Locating the pressure at which SiO2 (P6_222) attains a target lattice parameter c

At which pressure does the lattice parameter c of SiO2 (P6_222) come to 5.5790 Å, within 0.0020 Å? This question is addressed by PBE calculations performed with GPAW. Runs are available exclusively at 0, 2, 4 and 6 GPa, and no intermediate settings were examined.

The search begins at 0 GPa, where the value is 5.6129 Å.

The present value is too high. Because pressure usually shortens the lattice parameters, the appropriate next setting is 2 GPa, and this yields 5.5943 Å.

A linear estimate based on the last two runs places the target near 3.6 GPa. The closest setting available is 4 GPa, which yields 5.5787 Å.

As this matches 5.5790 Å within the tolerance, the procedure is complete after three runs.